The question here is which of 8 crystals of four elements has a band gap of 3.570 eV, within 0.200 eV. The band gap was calculated with vdW-DF in SIESTA 5.4.2, for one candidate at a time. All structures were taken from an earlier relaxation with r2SCAN+rVV10.

The mean atomic mass of every candidate is known in advance and is listed below.

| candidate | mean atomic mass (u) |
|---|---|
| Sn2Te2SeS (P3m1) | 101 |
| Ca2GeSnF8 (P4mm) | 35 |
| Re2Te2SeS (P3m1) | 123 |
| Mo2Te2SeS (P3m1) | 93 |
| Sr2GeSnF8 (P4mm) | 43 |
| GeSnPb2F8 (P4mm) | 63 |
| CrCoS2Br2 (P2_1/m) | 56 |
| W2Te2SeS (P3m1) | 122 |

Earlier results for crystals of four elements show that those with a higher mean atomic mass mostly have a smaller band gap. We use this to guide the choice of candidates.

Starting with W2Te2SeS, we obtain a band gap of 0.478 eV.

The value lies below the target. A crystal with a lower mean atomic mass is therefore next: GeSnPb2F8, whose mean atomic mass is 63 u. It gives 3.688 eV.

The search is complete: this is the crystal being looked for.